Tuning the share of Cl replaced by H to reach a chosen longitudinal speed of sound in LiCl (rock salt)

Which share of Cl replaced by H brings the longitudinal speed of sound of LiCl (rock salt) to 6.670 km/s? We accept anything within 0.300 km/s. To find out, we run PBEsol in VASP 6.6.1. The catch is that runs exist for 0, 25, 50, 75 and 100 % and for nothing in between.

Start with 0 %. The value comes out at 5.562 km/s. At the extreme setting used first, the computed value is too low. The remaining settings lie on a single side, and 50 % is taken next. It gives 6.700 km/s. That result falls inside the tolerance. The search ends here, with two runs in total. Exactly 6.670 km/s would lie near 48.7 %. That follows from interpolating between the runs.